### Finding the share of As replaced by P that gives Al4SbAs3 (Amm2) a target formation energy

The question is which share of As replaced by P gives Al4SbAs3 (Amm2) a formation energy of −0.3839 eV/atom, within 0.0040 eV/atom. Runs at several settings with PBE in Quantum ESPRESSO 7.5 answer it. For reference, the available settings are 0, 33.3, 66.7 and 100 %, and no others.

We begin at 66.7 %, which gives −0.4293 eV/atom.

Since the result is too low and the direction is not yet known, the next run is at 0 %. It yields −0.3815 eV/atom. The value is now close enough to −0.3839 eV/atom, and the search ends after two runs.